Question: at which pressure does the isotopically pure lattice thermal conductivity at 300 K of KMgF3 (cubic perovskite) reach 9.8 W/(m K), within 0.2 W/(m K)? Calculations with PET-OMat-S in UPET 0.3.1 answer it. Runs are possible only at the following settings: 0, 3, 6 and 9 GPa.

A first run at 0 GPa yields 6.0 W/(m K).

With the first run at the edge of the range already too low, the remaining candidates all lie on one side. The next is 6 GPa, with 8.6 W/(m K).

By a straight line through the last two points, the target lies at about 8.8 GPa. 9 GPa is nearest and gives 9.9 W/(m K).

The result is close enough to 9.8 W/(m K), and the search is complete after three runs.